Finding the biaxial strain in the (100) plane that sets the density of WMo3Se2S6 (Cm)

At what biaxial strain in the (100) plane does the density of WMo3Se2S6 (Cm) reach 5.85 g/cm³, to within 0.02 g/cm³? We answer this with calculations using r2SCAN+D3(BJ) in VASP 6.6.1. We are restricted to the settings 0, +1.5, +3 and +4.5 %, since runs are possible at these and at no others.

A first calculation at 0 % yields 6.14 g/cm³.
As the current value is too high and stretching a crystal usually lowers its density, the search moves to +1.5 %. This gives 5.99 g/cm³.
A linear estimate from the last two runs puts the target at roughly +2.9 %. The nearest setting we can use is +3 %, and there the result is 5.85 g/cm³.
This lies within the tolerance, so we are finished after three runs.